The question is which biaxial strain in the (10-10) plane gives InSe (R3m) a band gap of 0.295 eV, to within 0.003 eV. I answered it with LDA calculations in SIESTA. Geometries come from an earlier relaxation with HSE06+D3. Runs are only available at -2.4, -1.2, 0, +1.2 and +2.4 %.

Starting at 0 %: 0.270 eV. Too low. With one point the direction is unclear, so a second run at -2.4 % gives 0.212 eV. Drawing a straight line through the last two results gives about +1.0 %. At +1.2 %, the closest setting, the result is 0.290 eV. Right direction, but not far enough, so next is +2.4 %: 0.304 eV. The target of 0.295 eV lies between the results for +1.2 % and +2.4 %, which are adjacent settings, yet neither is within the tolerance. +1.2 % comes closest at 0.290 eV. Linear interpolation puts the crossing near +1.6 %.